# Exercise: finding a target Young's modulus among crystals of three elements

Which of 12 crystals of three elements has a Young's modulus of 204 GPa, to within 9 GPa? The Young's modulus is calculated for one candidate at a time, with MACE-MPA-0 in MACE 0.3.16. From previous calculations we already know the mean nearest-neighbour distance of each candidate. These values are collected in the following table.

```
candidate,structure,mean nearest-neighbour distance (Å)
LuYO3,P3m1,2.251
Al5As4P,Cm,2.438
TaNbN2,C2,2.218
ScMnCo,Amm2,2.516
YCuO2,R-3m,1.953
Y3MgO,Pm-3m,2.623
TiRuO4,I4_1md,1.947
MnFe2Co,Imma,2.472
Ti4Co7Si6,Im-3m,2.388
CuPdSn2,P3m1,2.678
CsAu3Se2,P-3m1,2.718
YAlO3,R3,2.004
```

To guide the choice, we rely on earlier results for crystals of three elements: where the mean nearest-neighbour distance is larger, the Young's modulus is mostly lower.

For LuYO3, the first candidate, the calculated Young's modulus is 133 GPa. To bring the value up, we pick a crystal with a smaller mean nearest-neighbour distance: YAlO3, at 2.004 Å. This gives 187 GPa. The value lies below the target, and the next choice is therefore YCuO2, with a smaller mean nearest-neighbour distance of 1.953 Å. Its result is 102 GPa. Contrary to the rule of thumb, YCuO2 takes us further from the target. Clearly the mean nearest-neighbour distance does not decide everything, but we carry on. To bring the value up, we pick a crystal with a smaller mean nearest-neighbour distance: TiRuO4, at 1.947 Å. This gives 203 GPa. This crystal meets the requirement, so no further candidates need to be checked.